To find out which strain along [010] under uniaxial stress gives FeCo3Ni3Pt (Pmm2) a uniaxial stress of 3.327 GPa, within 0.800 GPa, we carry out a series of MACE-MPA-0 calculations in MACE. Calculations are available only at the following settings: -2.4, -1.2, +1.2 and +2.4 %.

At −2.4 %, the first run gives −7.895 GPa.

With the result too low, we can rely on a simple physical fact: more stretching needs more tensile stress. The setting that this suggests next is −1.2 %, and it gives −3.895 GPa.

Drawing a straight line through the two most recent results, the target lies at roughly +1.0 %. At the nearest setting, +1.2 %, the result is 3.718 GPa.

This is close enough to 3.327 GPa to end the search, which took three runs in total.